To find a crystal with a shear modulus of 53.3 GPa within 5.0 GPa among 11 crystals of three elements, candidates are calculated one after another with MACE-MPA-0 in MACE. Values of the volume per atom, known from earlier calculations, are given for each candidate in the table below.

```
candidate  structure  volume per atom (Å³)
ThCo2Si2      I4/mmm                  15.6
MgCr2O4       spinel                  10.9
Ag4TeSe5        I4/m                  22.5
SnSiO4         P-3m1                  22.3
Zn2CdTe3        Imm2                  32.0
SrPbO3          Cmcm                  15.0
Hf3TiN4        Pm-3m                  11.2
LiGa4Fe6        R-3m                  13.4
TaNb7N8         Fmm2                  10.9
Ta4PBr          P4mm                  19.8
GeSn8C          Imm2                  29.4
```

The choice is guided by earlier results for crystals of three elements: in these, a larger volume per atom mostly comes with a lower shear modulus.

For Ta4PBr, the first candidate, the result is 33.6 GPa. The next candidate, SrPbO3, has a smaller volume per atom of 15.0 Å³, chosen because the last result was too low. Its result is 50.9 GPa. The search therefore ends here, with this crystal as the one sought.